Calculations with HSE06@PBE in GPAW were used to find the strain along [010] under uniaxial stress that brings the minimum direct gap of Ga2AsP (Pmn2_1) to 1.859 eV within 0.010 eV. The structures used in these calculations had previously been relaxed with PBEsol. The computed settings are restricted to 0, +0.8, +1.6 and +2.4 %.

A first run was made at 0 %. It gives 1.985 eV. A value that is too high at the very end of the range leaves only the settings on one side to be tried, and the search accordingly moved to +0.8 %, where the result was 1.927 eV. Drawing a straight line through the last two points places the target at about +1.74 %. The run at +1.6 %, the nearest available setting, gives 1.865 eV. With this result inside the tolerance, the search is complete. It required three runs.

Table of all runs, in order of execution:

| strain (%) | minimum direct gap (eV) |
|---|---|
| 0 | 1.985 |
| 0.8 | 1.927 |
| 1.6 | 1.865 |